### Which of the crystals that contain aluminium has the wanted minimum direct gap

Which of 8 crystals that contain aluminium has a minimum direct gap of 1.756 eV, within 0.100 eV? Candidates are calculated one at a time with PBE+D3(BJ)-ATM in the unnamed code.

Candidates and their known mean atomic mass:

```json
[
  {"candidate": "AlGaIn2O6", "structure": "P-6m2", "mean atomic mass (u)": 42},
  {"candidate": "AlN", "structure": "wurtzite", "mean atomic mass (u)": 20},
  {"candidate": "AlN", "structure": "zinc blende", "mean atomic mass (u)": 20},
  {"candidate": "AlGaIn2S6", "structure": "P-6m2", "mean atomic mass (u)": 52},
  {"candidate": "AlAs", "structure": "wurtzite", "mean atomic mass (u)": 51},
  {"candidate": "AlN", "structure": "P6_3/mmc", "mean atomic mass (u)": 20},
  {"candidate": "Al2GaInN4", "structure": "P-6m2", "mean atomic mass (u)": 37},
  {"candidate": "AlPO4", "structure": "I-4", "mean atomic mass (u)": 20}
]
```

Guiding the choice: in earlier results for crystals that contain aluminium, those with a higher mean atomic mass mostly had a smaller minimum direct gap.

The search starts with AlPO4, whose minimum direct gap comes out at 5.848 eV.

Above target, so the next pick is AlGaIn2S6, whose mean atomic mass, 52 u, is higher. Result: 0.380 eV.

The two most recent results, joined by a straight line, point to a mean atomic mass of roughly 44 u. AlGaIn2O6, with 42 u, is the nearest remaining candidate, and its calculation gave 2.065 eV.

The result lies above the target, so the search moves to a higher mean atomic mass. AlAs, at 51 u, gives 1.800 eV.

Found it. This crystal meets the tolerance after four runs.